A crystal with a chosen substitution energy from among carbon-doped crystals

Which of 10 carbon-doped crystals has a substitution energy of 2.820 eV, within 0.080 eV? Calculations with SevenNet-l3i5 in SevenNet 0.13.0 answer this, one candidate at a time. As a starting point, the following table lists the change in volume per atom for each candidate, as known from earlier calculations.

| candidate | crystal structure | defect | change in volume (%) |
|---|---|---|---|
| Ca3LiMgB3N6 | R-3m | C-doped, cell of 28 atoms | 2.072 |
| Zr3Sn3N8 | R-3m | C-doped, cell of 28 atoms | 0.154 |
| GaIn3AsN3 | Cm | C-doped, +1% biaxial strain in the (11-20) plane, cell of 32 atoms | −0.665 |
| Si7Ge3 | Imm2 | C-doped, cell of 30 atoms | −4.040 |
| TaWMoP3 | P3m1 | C-doped, cell of 24 atoms | −2.222 |
| TaNbN | P31m | C-doped, cell of 27 atoms | 0.484 |
| AlB5N6 | Cm | C-doped, cell of 48 atoms | 0.487 |
| Zr4Pd2O | Fd-3m | C-doped, cell of 28 atoms | 0.511 |
| Ti8N5 | P-4m2 | C-doped, cell of 26 atoms | 1.016 |
| Hf3N4 | I-43d | C-doped, cell of 28 atoms | 0.595 |

Among carbon-doped crystals, a larger change in volume per atom has mostly gone together with a higher substitution energy in earlier results. The search makes use of this tendency.

The search starts with C-doped Zr3Sn3N8, and the result is 2.312 eV.

This is too low, so a crystal with a larger change in volume per atom comes next: C-doped Hf3N4, whose change in volume per atom is 0.595 %. It gives 2.851 eV.

With this value inside the tolerance, the crystal in question has been found.